The question addressed is at which biaxial strain in the (010) plane the mean nearest-neighbour distance of LaAg2 (Imma) comes to 2.9474 Å, within 0.0030 Å. It is answered with PBEsol calculations in the unnamed code. Only the settings 0, +1, +2 and +3 % are available for runs.

A value of 2.9116 Å results from the initial run at 0 %. Because stretching a crystal usually moves its atoms apart, and the value so far is too low, the search was moved to +1 %. A value of 2.9256 Å was found. From a straight line through the two most recent results, the target is expected near +2.6 %. At +3 %, the closest available setting, 2.9561 Å is obtained. By linear estimate, the target should be reached at about +2.4 %. The next run is therefore made at +2 %, which gives 2.9402 Å. 2.9474 Å is bracketed by the results for +2 % and +3 %, two neighbouring settings, but neither result is within the tolerance, so no setting is found. The nearest result, 2.9402 Å, was obtained for +2 %. Interpolation along a straight line between the two gives about +2.5 %.